This search looks for the biaxial strain in the (100) plane that brings the mean nearest-neighbour distance of Li2TaNbO6 (Amm2) to 1.9288 Å (tolerance 0.0008 Å). Calculations use PBE in VASP 6.6.1. The available settings are limited to 0, +1.5, +3 and +4.5 %, and the answer must be sought among these.

Run 1 at 0 % gives 1.9117 Å.

The value so far is too low. Since stretching a crystal usually moves its atoms apart, the next run uses +3 %, which gives 1.9226 Å.

The linear estimate says about +4.7 %. We ran the nearest available setting, +4.5 %, and got 1.9284 Å.

+4.5 % does it, with 1.9284 Å. That is three runs in total.